Calculations with VASP 6.6.1 at the rSCAN level are applied to 12 crystals of space group C2, one at a time, to find a crystal whose band gap is 2.466 eV within 0.200 eV.

Earlier calculations provide the volume per atom for every candidate, as summarised below.

```
candidate   volume per atom (Å³)
Si3Ge2SnN8                 11.00
Si2SnO6                    13.97
TaNb3N4                    10.98
HfSi3Ge2N8                 10.90
SiO2                       17.01
Hf2SnO6                    23.00
NbMoCN                     10.61
SiGeO4                     15.54
Ta3NbN4                    10.85
ZrSi3Ge2N8                 10.99
SnSiO4                     17.61
Ge2SnO6                    14.66
```

The choice of candidates was guided by earlier results for crystals of space group C2, in which a larger volume per atom is mostly accompanied by a larger band gap.

SnSiO4 is taken as the first candidate and yields 3.206 eV. The value lies above the target, which points to a candidate whose volume per atom is smaller. For SiGeO4, with 15.54 Å³, the result is 4.631 eV. That SiGeO4 moves the result away from the target shows the limits of the rule of thumb, since the volume per atom is not all that counts. As the result exceeds the target, the search turns to a crystal with a smaller volume per atom, namely Si3Ge2SnN8 (11.00 Å³), and obtains 2.811 eV. Too high a result leads next to Ta3NbN4, whose volume per atom of 10.85 Å³ is smaller, and the calculation gives 0.611 eV. Because the last value is too low, ZrSi3Ge2N8 is chosen next for its larger volume per atom of 10.99 Å³, yielding 2.375 eV. This value matches the target of 2.466 eV within the tolerance, so this crystal is the one sought.